## The volume per atom of VPt3Se8 (P-3m1) as a function of strain along [1-100] under uniaxial stress

Using PBE+D3(BJ) in GPAW 26.7.0, we search for the strain along [1-100] under uniaxial stress that gives VPt3Se8 (P-3m1) a volume per atom of 20.02 Å³, within a tolerance of 0.01 Å³. In this set of calculations, runs are possible at -2, -1, 0, +1 and +2 % and nowhere in between.

A first run at 0 % comes out at 19.97 Å³.

We are too low at the moment. Recall that stretching a crystal usually gives it more volume. Following that, we try +2 % next, which gives 20.08 Å³.

A straight line through the last two runs reaches the target at about +0.9 %. The nearest available setting is +1 %, and it gives 20.02 Å³.

That meets the target, so we stop after three runs.

The table below lists all the runs described above, in the order they were made.

```
strain (%)  volume per atom (Å³)
0                          19.97
2                          20.08
1                          20.02
```